Among 14 crystals of space group Pmm2, one with a volume per atom of 22.2 Å³, within 0.7 Å³, is sought. The volume per atom is obtained with PBEsol in VASP, one candidate per run. Known values of mean atomic mass for all candidates are listed here.

\begin{tabular}{lr}
\hline
candidate & mean atomic mass (u) \\
\hline
KHf2BiO6 & 70.11 \\
GaIn3Sb3As & 106.80 \\
K2CaTiO4 & 28.77 \\
TiNiCu6 & 60.98 \\
ZnHgPI & 105.96 \\
MgZnHg2Se4 & 100.84 \\
Zr2AlAgO6 & 41.33 \\
AlGa5As4P2 & 61.44 \\
PdPtS2 & 91.41 \\
Sc2GaInN4 & 41.31 \\
In3Ag3Au2 & 132.75 \\
Fe2Sb2P3Cl3 & 55.45 \\
TiIr4RuW2 & 160.69 \\
Cu3Sn2Bi3 & 131.87 \\
\hline
\end{tabular}

Earlier results for crystals of space group Pmm2 show that those with a higher mean atomic mass mostly have a larger volume per atom. This guides the choice of the next candidate. Fe2Sb2P3Cl3 is calculated first and gives 19.7 Å³. The result is too low, so the next candidate has a higher mean atomic mass: KHf2BiO6, at 70.11 u. It gives 13.9 Å³. The rule of thumb fails for KHf2BiO6, whose result lies further from the target. The mean atomic mass is thus not decisive on its own, and further candidates are calculated. Since the value is below the target, a crystal with a higher mean atomic mass is chosen next. This is Cu3Sn2Bi3 (131.87 u), which gives 22.7 Å³. This crystal meets the target, which ends the search.